For YScGa2O6 (P2_1/c), the minimum direct gap depends on the biaxial strain in the (001) plane. The search seeks a minimum direct gap of 2.511 eV, within 0.010 eV. The calculations use Quantum ESPRESSO with PBEsol. Calculations are available only at -3, -2, -1 and 0 %.

At 0 %, the first result is 2.297 eV. A result that is too low at an extreme setting leaves settings on one side only. The search therefore continued with −2 %. This run gave 2.451 eV. The last two runs define a straight line. It meets the target at about −2.8 %. The next run is at −3 %, the nearest setting. The result is 2.508 eV. The result lies within the tolerance. No further runs were needed.

The following table summarizes the runs. Their order is the order in which they were made.

| strain (%) | minimum direct gap (eV) |
|---|---|
| 0 | 2.297 |
| −2 | 2.451 |
| −3 | 2.508 |